Here is a search problem. Which of these 14 crystals that contain indium has a formation energy of -0.90 eV/atom to within 0.07 eV/atom? We answer it with CP2K at the PBE level, one candidate after another.

The table below gives the mean atomic mass of each candidate, which is known beforehand.

```
candidate       structure  mean atomic mass (u)
Ga4In6SbAs3P6          Pm                 75.01
TiIn3O6                R3                 48.83
In5Sb3As2             R3m                108.92
ScInO3                R3m                 41.55
In2Ni              I4/mcm                 96.11
InRe6GeC2          P4/mmm                132.87
InBrO                Fddd                 70.24
InAg3              I4/mmm                109.61
Ga3In3Sb5N             Cm                 98.04
YScInN3              Imm2                 48.45
Y3Sc2InN6              Cm                 46.29
In12BiSb2As3P6         P1                 93.37
GaIn4As4N           I-4m2                 84.27
AlGa3InSb4As           Cm                 91.29
```

To choose the next candidate, we use a trend from earlier results for crystals that contain indium: where the mean atomic mass is higher, the formation energy is mostly higher too.

We start with In5Sb3As2, which gives -0.14 eV/atom. Too high a result points to a lower mean atomic mass, and AlGa3InSb4As, at 91.29 u, is calculated next, yielding -0.18 eV/atom. Since the result exceeds the target, the next candidate has a lower mean atomic mass. This is InBrO (70.24 u), which gives -0.87 eV/atom. The result is close enough, so the search can stop here with this crystal.